### Finding a suitable minimum direct gap among crystals of space group P-3m1

This example shows how to search 10 crystals of space group P-3m1 for a minimum direct gap of 3.02 eV, to within 0.20 eV, by calculating the minimum direct gap of one candidate at a time with r2SCAN in VASP 6.6.1. Before these calculations, the crystal structures were relaxed with a different method, PBE.

For every candidate we already know the mean atomic mass, as shown in the following table.

```
candidate	mean atomic mass (u)
K3LiCr2O8	25.44
In2O3	55.53
YAl2N3	30.82
La2O3	65.16
LaAl2BiO6	49.78
Y2O3	45.16
Sc2O3	27.58
Rb4AuIrC4	77.91
K3Cr2AgO8	32.65
BaSrIn4Bi4	152.01
```

For crystals of space group P-3m1, earlier results suggest that the minimum direct gap is mostly smaller where the mean atomic mass is higher. This is our guide in choosing the next candidate.

The search starts with Rb4AuIrC4, for which we obtain 0.60 eV. That falls short of the target, so we choose a candidate with a lower mean atomic mass, namely K3LiCr2O8 at 25.44 u. The calculation gives 3.03 eV. The result is near enough to 3.02 eV, and this crystal is the one we wanted.